# Finding the strain along [010] under uniaxial stress at which Ge2SiN4 (Pm) reaches a chosen density

Using VASP 6.6.1 with LDA, several runs were made to find the strain along [010] under uniaxial stress at which Ge2SiN4 (Pm) has a density of 4.757 g/cm³, allowing a difference of 0.006 g/cm³. It should be kept in mind that runs are possible only at -2, -1, 0, +1 and +2 %.

At +2 %, the first calculation gives 4.673 g/cm³. The current result is too low. From physics it is known that stretching a crystal usually lowers its density. Following this, the next run used 0 % and gave 4.727 g/cm³. From the last two runs, a straight line would reach the target near -1.1 %. Since the nearest available setting is -1 %, the next run uses it and gives 4.755 g/cm³. This meets the target of 4.757 g/cm³ within the tolerance, and the search ends.